The question here is at which strain along [110] under uniaxial stress the transverse strain of SrCu2O2 (I4_1/amd) reaches -0.229 %, within 0.050 %, and we answer it with PBEsol calculations in the unnamed plane-wave code. The settings open to us are -1.6, -0.8, +0.8 and +1.6 %, and no runs are possible in between.

At -1.6 %, the first calculation yields 0.491 %. Our current value is too high. Physics points the way here: a crystal that is stretched in one direction usually shrinks across it. Following that, we moved to -0.8 % and obtained 0.244 %. A straight line through the last two runs reaches the target at about +0.73 %. The nearest available setting is +0.8 %, and it gives -0.239 %. This meets the tolerance, and the search is finished.